Density of YNiSb (half-Heusler) and the biaxial strain in the (001) plane required for a given value

The density of YNiSb (half-Heusler) is to be brought to 7.127 g/cm³, within 0.020 g/cm³, by adjusting the biaxial strain in the (001) plane. Each run is a PBEsol calculation in Quantum ESPRESSO 7.5. Results can be obtained at -1.6, -0.8, 0, +0.8 and +1.6 % and at no other setting.

At +1.6 %, the starting point, the result is 7.085 g/cm³. Given that stretching a crystal usually lowers its density, a value that is too low points towards +0.8 %. The run at that setting gives 7.175 g/cm³. No available setting meets the target. Settings +0.8 % and +1.6 % are adjacent and bracket 7.127 g/cm³, yet both miss it by more than the tolerance. The nearer result, 7.085 g/cm³, comes from +1.6 %, and a straight line between the two results crosses the target at roughly +1.23 %.